The effective electron mass of Zn4CdO5 (Cm) as a function of share of Zn replaced by Mg

For Zn4CdO5 (Cm), the effective electron mass depends on the share of Zn replaced by Mg. We look for the setting that gives 0.22 mₑ, within 0.01 mₑ, using PBE in Quantum ESPRESSO 7.5. Only a fixed set of settings can be run: 0, 25, 50, 75 and 100 %.

A first calculation at 25 % gives 0.16 mₑ. We are below the target so far. To learn which way to go, we calculate at 75 % as well, which gives 0.28 mₑ. The last two runs define a straight line. It meets the target at about 50 %, so we take the nearest setting, 50 %. The result is 0.22 mₑ. This meets the target of 0.22 mₑ within the tolerance. The search took three runs.